Calculations with PET-OMat-S in UPET are used to search 12 crystals that contain boron for a Debye temperature of 1016.27 K, within 30.00 K. One candidate is calculated at a time. The mean atomic masses of the candidates are known beforehand and are tabulated below.

```
candidate     structure  mean atomic mass (u)
AlBSb2            P-4m2                 70.33
Ni2BC                Cc                 35.05
CrNiB8             C2/m                 19.72
FeCoB2           Pmn2_1                 34.10
InBO3              R-3c                 34.73
Ga2BSb2As          Imm2                 78.12
HfNb5B4            P4/m                 68.63
FeBC             P6_3mc                 26.22
TaFe2B4            Immm                 47.98
Ga6BSb4As3          R3m                 81.50
B3PN2             I-4m2                 15.24
BP          zinc blende                 20.89
```

The selection relies on a trend seen in earlier results for crystals that contain boron: those with a higher mean atomic mass mostly have a lower Debye temperature.

The initial candidate is AlBSb2, which gives 318.89 K.

The result lies below the target, so CrNiB8 is taken next because of its lower mean atomic mass of 19.72 u. It gives 1004.57 K.

This is the crystal that was sought, and the search ends.